Finding the share of Ga replaced by Al that gives Ga2CO (R3m) a target lattice parameter c

The aim of this search is to find the share of Ga replaced by Al at which the lattice parameter c of Ga2CO (R3m) reaches 5.6354 Å, within 0.0060 Å. Each run is a PBE+D3(BJ) calculation in CP2K. Runs are available only at the following settings: 0, 25, 50, 75 and 100 %.

A first run is made at 25 %. It gives 5.6166 Å. The value is too low. Since one run alone does not tell which direction raises it, a second run follows at 50 %, giving 5.5383 Å. The last step increased the distance to the target, so the next setting, 0 %, lies on the other side. It gives 5.6486 Å. No available setting meets the tolerance. The neighbouring settings 0 % and 25 % give results on either side of 5.6354 Å, and of the two, 0 % comes closest with 5.6486 Å. Interpolating linearly between them places the target near 10 %.